## Selecting from crystals of four elements by maximum zone-centre phonon frequency without LO shift

We search 12 crystals of four elements for a maximum zone-centre phonon frequency without LO shift of 758.27 cm⁻¹. The tolerance is 20.00 cm⁻¹. Candidates are calculated one after the other with r2SCAN in the unnamed plane-wave code.

Earlier calculations provide the following values of volume per atom.

| candidate | volume per atom (Å³) |
|---|---|
| ZrZnAgC2 (I-4m2) | 18.91 |
| Sr2ScRuO6 (Fm-3m) | 12.74 |
| YSc2InN4 (I-4m2) | 12.57 |
| LiInCo4Se8 (F-43m) | 19.53 |
| YNbPb2O6 (Fm-3m) | 14.65 |
| Al3CuAs2Se2 (P-4m2) | 22.24 |
| Ba3TiSn2O9 (P-3m1) | 13.64 |
| MgCdSn2P4 (I-4) | 25.26 |
| ZrHf2C2N (P-3m1) | 12.42 |
| CdHg2Te2Se (P3m1) | 33.28 |
| ZrTiPb2O6 (Pmm2) | 13.84 |
| MgGeAsN (P3m1) | 17.95 |

Among crystals of four elements, those with a larger volume per atom mostly have a lower maximum zone-centre phonon frequency without LO shift, according to earlier results. The search uses this trend.

A first calculation, for MgCdSn2P4, gives 362.80 cm⁻¹.

Since this is too low, a crystal with a smaller volume per atom is taken next: Ba3TiSn2O9, with a volume per atom of 13.64 Å³, which gives 749.24 cm⁻¹.

It meets the target within the tolerance. The search ends after two runs.